In this exercise, the pressure is varied until the lattice parameter b of La2CoPdSi4 (Amm2) lies within 0.01 Å of 3.90 Å. The lattice parameter b is calculated with PBEsol in VASP. The settings that can be run are 0, 4, 8 and 16 GPa, and nothing in between.

At 0 GPa, the first run gives 3.93 Å. So far the result is too high, and it is known that pressure usually shortens the lattice parameters. The search therefore continues with 4 GPa and obtains 3.90 Å. With this, the result is within the tolerance and we stop after two runs.